We want to find, among 9 sheets that contain hafnium, a crystal with an ionisation energy of 6.173 eV, allowing 0.030 eV either way. The ionisation energy is calculated one candidate after another with PBE+D3(BJ) in GPAW. The table below lists, for each candidate, the mean nearest-neighbour distance obtained in earlier calculations.

| candidate | form | mean nearest-neighbour distance (Å) |
|---|---|---|
| HfSn2SeS5 | 2 layers | 2.578 |
| HfTeS | parallel, S over Hf | 2.665 |
| Zr2HfSe6 | 2 layers | 2.674 |
| HfTiSe2S2 | single layer | 2.499 |
| ZrHfSnSe6 | single layer | 2.657 |
| HfSe2 | turned 180°, Se over a hollow | 2.690 |
| Hf3TiS8 | 3 layers | 2.485 |
| HfTiN2Cl2 | single layer | 2.209 |
| ZrHf2Se2S4 | 2 layers | 2.570 |

Earlier results for sheets that contain hafnium show that mean nearest-neighbour distance and ionisation energy mostly move in opposite directions, so that a larger mean nearest-neighbour distance tends to go with a smaller value of ionisation energy. We use this to guide the choice among the candidates.

First we calculate Zr2HfSe6 and obtain an ionisation energy of 5.478 eV.

Since the result is too low, we choose Hf3TiS8, whose mean nearest-neighbour distance of 2.485 Å is smaller. The calculation gives 6.198 eV.

With this result the search ends, since the crystal matches the target of 6.173 eV.